Let's find a crystal among 10 films that contain mercury whose ionisation energy is 6.13 eV, within 0.03 eV. We run VASP with r2SCAN on one candidate at a time. Here is the mean nearest-neighbour distance for each candidate, known from earlier calculations:

| candidate | crystal structure | film | mean nearest-neighbour distance (Å) |
|---|---|---|---|
| CdHgS2(100) | Pmn2_1 | 6.3 Å | 2.478 |
| CdHgSeS(11-20) | R3m | 6.4 Å | 2.533 |
| KHgSe(001) | C2/m | 7.2 Å | 2.940 |
| Hg5TeSe4(100) | I-4m2 | 6.6 Å | 2.653 |
| MgHgTeSe(11-20) | R3m | 8.9 Å | 2.630 |
| Cd2HgTe2S(010) | Imm2 | 8.9 Å | 2.657 |
| ZnBeHgTe3(010) | Cm | 4.3 Å | 2.474 |
| HgPbS2(11-20) | R3m | 4.1 Å | 2.437 |
| ZnHgS2(11-20) | R3m | 7.9 Å | 2.341 |
| MgHgSe2(11-20) | R3m | 8.6 Å | 2.552 |

We can use a trend from earlier results: among films that contain mercury, when the mean nearest-neighbour distance goes up, the ionisation energy mostly goes down. So when the ionisation energy should be lower, we pick a candidate whose mean nearest-neighbour distance is larger. We start with MgHgTeSe(11-20), and its ionisation energy comes out as 5.72 eV. This is below the target. The next crystal is MgHgSe2(11-20), whose mean nearest-neighbour distance of 2.552 Å is smaller. It gives 6.08 eV. The linear estimate from the last two results is a mean nearest-neighbour distance of about 2.541 Å. We take CdHgSeS(11-20) (2.533 Å), the closest one left, and get 5.81 eV. With CdHgSeS(11-20) we actually got further from the target, which the rule of thumb didn't predict. Clearly the mean nearest-neighbour distance doesn't decide everything. With the value below the target, ZnBeHgTe3(010) is tried next for its smaller mean nearest-neighbour distance of 2.474 Å. The result is 5.56 eV. ZnBeHgTe3(010) doesn't follow the rule of thumb, since its result lies further from the target. So there is more to it than the mean nearest-neighbour distance. As the result falls short of the target, ZnHgS2(11-20), with a smaller mean nearest-neighbour distance of 2.341 Å, is calculated next and gives 6.12 eV. This is the one, so we stop the search here.